We search among 11 crystals with the zinc-blende structure for one whose band gap equals 0.549 eV to within 0.060 eV. Each candidate is calculated in turn, using WC in Elk. The structures used here were not relaxed with the same method but had been relaxed beforehand with PBE.

We already have the mean atomic mass for all candidates, and it is listed below.

```
candidate  mean atomic mass (u)
GaN                          42
HgTe                        164
GaAs                         72
InBi                        162
GaP                          50
TiTe                         88
BSb                          66
PbTe                        167
LiCl                         21
AlSb                         74
ZnTe                         96
```

In earlier results for crystals with the zinc-blende structure, a higher mean atomic mass has mostly been accompanied by a smaller band gap. We use this trend to decide which of the candidates to examine.

The first candidate is LiCl, and its band gap comes out as 5.785 eV. Being above the target, the result points toward a higher mean atomic mass, so we calculate PbTe (167 u) and find 0.578 eV. For PbTe we obtain 0.578 eV, close enough to 0.549 eV, so the search is complete after two runs.